For ZrN (rock salt), we look for the share of Zr replaced by Hf at which the volume per atom comes to 11.821 Å³, allowing 0.030 Å³ either way. We use MS2 in VASP for each calculation. The available settings are 0, 25, 50, 75 and 100 %, and runs can only be done at these values.

The first run, at 0 %, gives 11.966 Å³. Here is what we know so far: the first run used the end of the range, and its value is too high. The remaining settings all lie on one side of it. Trying 50 % next, we get 11.656 Å³.

If we draw a straight line through the last two results, it hits the target at about 23 %. We run the nearest available setting, 25 %, and get 11.810 Å³. Good, that lies within the tolerance of the target value. The search ends here.